## What biaxial strain in the (100) plane gives AlIn3Sb2As2 (C2) the band gap we want?

The question here is which biaxial strain in the (100) plane brings the band gap of AlIn3Sb2As2 (C2) to 0.343 eV, within 0.010 eV. We answer it with r2SCAN calculations in GPAW. Results can be obtained for -1.6, -0.8, 0, +0.8 and +1.6 % and nothing in between.

To begin with, a run at 0 % gives 0.492 eV. That is too high, and a single run does not show which way to go, so the next run is at -1.6 %. It gives 0.571 eV. The result moved away from the target, so we turn around and try +1.6 %, which gives 0.347 eV. This meets the target of 0.343 eV within the tolerance, so no further runs are needed. In all, the search took three runs.